This memo sets out a search among 12 crystals that contain gold for a density of 5.4 g/cm³ within 0.6 g/cm³, calculating one candidate at a time with LDA in VASP 6.6.1. For guidance, the mean atomic mass of each candidate, already known, is tabulated below.

| candidate | structure | mean atomic mass (u) |
|---|---|---|
| AuPt7 | Fm-3m | 195.32 |
| InAuSn | Cm | 143.50 |
| Ag3Au | Pmm2 | 130.15 |
| Cu2AuSn | P-6m2 | 110.69 |
| CaLaAuSi3 | Amm2 | 76.70 |
| MnAuSb | P4/nmm | 124.56 |
| Au2PtIr | P-6m2 | 195.31 |
| AgAuSb2 | Cmmm | 137.09 |
| InCoCuAu | F-43m | 108.57 |
| Cu4AgAuSn4 | Pm | 103.39 |
| Au3Sn | P-6m2 | 177.41 |
| AlAuC2O6 | R-3 | 34.40 |

The selection draws on earlier results for crystals that contain gold, in which a higher mean atomic mass has mostly been accompanied by a higher density.

The first candidate is MnAuSb, with a density of 10.8 g/cm³.

Being too high, this points towards a lower mean atomic mass. The candidate CaLaAuSi3, with a mean atomic mass of 76.70 u, gives 6.1 g/cm³.

The value exceeds the target. We therefore moved to AlAuC2O6, whose mean atomic mass is lower at 34.40 u, and obtained 5.7 g/cm³.

The result lies within tolerance of the target of 5.4 g/cm³, so the search closes with this crystal.